**Searching films with (001) faces that contain iridium for a target density of states near the Fermi level**

The search covers 10 films with (001) faces that contain iridium and seeks a density of states near the Fermi level of 1.09 states/eV per atom, within 0.03 states/eV per atom, using PBEsol in Quantum ESPRESSO 7.5 for one candidate after another.

The following table gives the mean nearest-neighbour distance of each candidate from earlier calculations.

| candidate | crystal structure | film | mean nearest-neighbour distance (Å) |
|---|---|---|---|
| Ir3Ge2Pb(001) | – | 9 Å, Pb at the surface | 2.49 |
| PtIr3(001) | Pmmn | 10.9 Å | 2.63 |
| IrGe(001) | – | 9 Å, Ge at the surface | 2.45 |
| IrS2(001) | Pa-3 | 11.3 Å | 2.30 |
| Ir(001) | fcc | 13.4 Å | 2.67 |
| Ir3SiGe2(001) | – | 9 Å, Si at the surface | 2.41 |
| NbIrSi(001) | Pnma | 10.9 Å | 2.47 |
| GaIr3Ge2(001) | – | 9 Å, Ga at the surface | 2.45 |
| IrO2(001) | I4_1/amd | 4.8 Å | 1.96 |
| IrSi(001) | Pnma | 12.6 Å | 2.39 |

Earlier results for films with (001) faces that contain iridium show that those with a larger mean nearest-neighbour distance mostly have a higher density of states near the Fermi level. This guides the choice of candidates. A calculation for IrS2(001), the first candidate, gives a density of states near the Fermi level of 0.36 states/eV per atom. Too low. A candidate with a larger mean nearest-neighbour distance follows, namely Ir(001) at 2.67 Å, and yields 1.08 states/eV per atom. Ir(001) gives 1.08 states/eV per atom and thus meets the target. This ends the search after two runs.